### Tuning the mean nearest-neighbour distance of YScInN3 (P-3m1) by biaxial strain in the (0001) plane

The mean nearest-neighbour distance of YScInN3 (P-3m1) is to reach 2.3460 Å, within 0.0010 Å, by choice of the biaxial strain in the (0001) plane. Runs use MACE-MPA-0+D3(BJ) in MACE. The available settings are limited to -0.75, 0, +0.75 and +1.5 %.

First run at 0 %: 2.3264 Å.

So far the result is too low, and because stretching a crystal usually moves its atoms apart, the search moves to +0.75 %: 2.3361 Å.

Taking the last two runs as a straight line, the target falls at about +1.52 %. The closest setting available, +1.5 %, yields 2.3459 Å.

The result is within the tolerance, and the search stops.